At which pressure does the band gap of PbTiO3 (cubic perovskite) reach 1.369 eV, within 0.004 eV? This question is answered by calculations with PBEsol in CP2K 2026.2. The setup permits calculations at 0, 2.5, 5, 7.5 and 10 GPa, and no other values can be chosen.

The run at 0 GPa serves as a starting point and gives 1.407 eV.

An initial value above the target, obtained at the limit of the range, left settings on only one side to try. Next was 5 GPa: 1.366 eV. The result falls within the tolerance, and the search stops after two runs.